Sought among 8 crystals that contain sulfur: a volume per atom of 25.684 Å³, within 0.200 Å³. Candidates are calculated one at a time with r2SCAN in the unnamed plane-wave code.

Known mean atomic mass of each candidate:

| candidate | structure | mean atomic mass (u) |
|---|---|---|
| LiNbS3 | R3c | 39.21 |
| Ag5PS4 | Cmc2_1 | 69.86 |
| Bi2S3 | R-3 | 102.83 |
| In4Cu4TeSe3S4 | P1 | 75.39 |
| Zr3S | R-3c | 76.43 |
| Ag10SbPS8 | Cm | 74.40 |
| Sc3Sb2S | P-3m1 | 68.41 |
| PbSnS2 | P4/mmm | 97.51 |

The search is guided by earlier results for crystals that contain sulfur: where the mean atomic mass is higher, the volume per atom is mostly larger as well.

Bi2S3 first. Its volume per atom comes out as 29.433 Å³. The result is too high, which points to a lower mean atomic mass. The next candidate is therefore Zr3S, with a mean atomic mass of 76.43 u, and it gives 21.819 Å³. Since the result falls short, the next pick has a higher mean atomic mass: PbSnS2 at 97.51 u, yielding 25.663 Å³. Match found after three runs: this crystal meets 25.684 Å³ within tolerance.